The task: find, among 13 crystals that contain sulfur, a crystal whose maximum zone-centre phonon frequency without LO shift is 339.80 cm⁻¹, within 10.00 cm⁻¹. Each candidate gets its own vdW-DF-cx calculation in SIESTA.

The table lists the mean atomic mass of each candidate, which we already know.

```
candidate,structure,mean atomic mass (u)
TaAgS3,R3c,77.00
Ag3SI,R3,96.51
NaCrS2,R-3m,34.78
ZnSnS2,P4mm,62.05
Cd2HgSeS2,P3m1,94.75
MgHgS2,R3m,72.25
Cd2SeS,P-4m2,83.96
V3Cu2TeS6,P-62m,49.99
SnS2,CdI2 type,60.94
ZnPbSeS,R3m,95.90
KTaS3,R3c,63.25
GaInS2,P-6m2,62.17
ScInCS,P3m1,50.96
```

Earlier results on crystals that contain sulfur point to a trend: where the mean atomic mass is higher, the maximum zone-centre phonon frequency without LO shift is mostly lower. This trend guides the choice. Our first choice, ScInCS, yields 615.64 cm⁻¹. We need a lower value, so we choose ZnPbSeS, with a higher mean atomic mass of 95.90 u. Its result is 221.62 cm⁻¹. A linear estimate from the last two results points to a mean atomic mass of about 82.42 u. We take Cd2SeS, at 83.96 u the closest remaining candidate, and obtain 255.17 cm⁻¹. That is too low, so we turn to a crystal with a lower mean atomic mass: MgHgS2, with 72.25 u. It gives 338.32 cm⁻¹. So this is the crystal we want. The search takes four runs in total.